Calculations with PBE in SIESTA are used to find at which share of Co replaced by Ru the lattice parameter a of Co3Ni2Si10 (Immm) comes to 3.847 Å, within 0.002 Å. Runs could be performed at 0, 33.3, 66.7 and 100 % and at no other settings.

At 66.7 %, the first run yields 3.844 Å. With the result too low and no direction yet known, a second run is made at 100 %, giving 3.848 Å. That result is within the tolerance, and no further runs were needed. An interpolation between the runs puts exactly 3.847 Å at about 91.7 %.